Question: at which pressure does the minimum direct gap of CdSnO2 (P4mm) reach 1.35 eV, within 0.01 eV? Calculations with r2SCAN+D3(BJ) in GPAW are used to find out. We can set up runs at 0, 1, 2 and 3 GPa and at no other setting.

Beginning with 3 GPa, the value comes out at 1.40 eV.

First run used the outermost setting, and the value was too high. That leaves settings on one side only. Next: 2 GPa, which gives 1.35 eV. This meets the target of 1.35 eV. Search ends.